### Matching a required volume per atom within crystals that contain zirconium

We search 15 crystals that contain zirconium for a volume per atom of 9.2 Å³ within 0.7 Å³, running PBE in VASP on one candidate after another.

The table below lists the known mean atomic mass of each candidate.

```
candidate	structure	mean atomic mass (u)
Zr3Mn	Cu3Au type	82
ZrSi7	P-43m	36
Mg3ZrN2	C2/m	32
Zr3AlN4	I4/mmm	45
MgZr2O3	Fmmm	42
Zr2Si3	P-3m1	53
Zr2AlN3	P6_3mc	42
Zr3SnSe	Cmmm	94
Zr2Si2C	P6/mmm	50
Zr2TeSe	P-3m1	97
Zr2TiH6	Fm-3m	26
Mg3ZrN3	P6/mmm	29
Na3ZrHf	Pm-3m	68
ZrIn2Se3	P-4m2	93
ZrSi7	P-6m2	36
```

Among crystals that contain zirconium, those with a higher mean atomic mass mostly have a larger volume per atom, according to earlier results. We use this to choose the next candidate. The first calculation, for Zr2Si3, returns a volume per atom of 18.8 Å³. To bring the value down, we pick a crystal with a lower mean atomic mass, Zr2TiH6 at 26 u. It gives 8.8 Å³. This crystal fits the target of 9.2 Å³, and the search stops here.